Selection of a crystal from crystals that contain aluminium by its elastic constant C44

The search is for a crystal among 10 crystals that contain aluminium whose elastic constant C44 is 29.67 GPa within 5.00 GPa. Calculations with r2SCAN in VASP 6.6.1 are done for one candidate at a time.

Values of formation energy known from earlier calculations are listed below for each candidate:

```
candidate           structure  formation energy (eV/atom)
YAlO3        cubic perovskite                      -3.585
Sc3AlN4                  R-3m                      -1.971
Mg2AlCuS4               I-42m                      -1.307
Al4SeCN2                I-42m                      -0.924
Mg2AlCuTe4              I-42m                      -0.720
Mg2AlCuSe4              I-42m                      -1.101
AlInAs2                 P-4m2                      -0.500
Al3AsP2                 I-4m2                      -0.703
Al3CuAs2Se2             P-4m2                      -0.686
AlAgHg2Te4              I-42m                      -0.315
```

Previous results on crystals that contain aluminium were used as a guide. For these, a higher formation energy has mostly been accompanied by a lower elastic constant C44.

1. Starting with YAlO3, a value of 165.09 GPa is found.
2. As the result is above the target, Mg2AlCuS4 was chosen next for its higher formation energy (-1.307 eV/atom). This gives 35.42 GPa.
3. A linear estimate from the last two results places the target near a formation energy of -1.206 eV/atom. The closest remaining candidate is Mg2AlCuSe4, at -1.101 eV/atom, which gives 29.79 GPa.

The search therefore stops here, since this is the crystal that was sought.